**Adjusting the pressure to set the lattice parameter b of Ge4Se3S (Pm)**

At which pressure does the lattice parameter b of Ge4Se3S (Pm) reach 3.8208 Å, within 0.0020 Å? We answer this with a series of rev-vdW-DF2 calculations in VASP. Runs were possible at 0, 1, 2, 3 and 4 GPa and at no other settings, which limits the question to these points.

We begin at 0 GPa, which yields 3.8397 Å. The value so far was too high. Because pressure usually shortens the lattice parameters, the next run used 1 GPa, which gave 3.8308 Å. Drawing a straight line through the last two results places the target near 2.1 GPa. The run at 2 GPa, the nearest possible setting, gives 3.8211 Å. This lies within the tolerance, so the search ends here.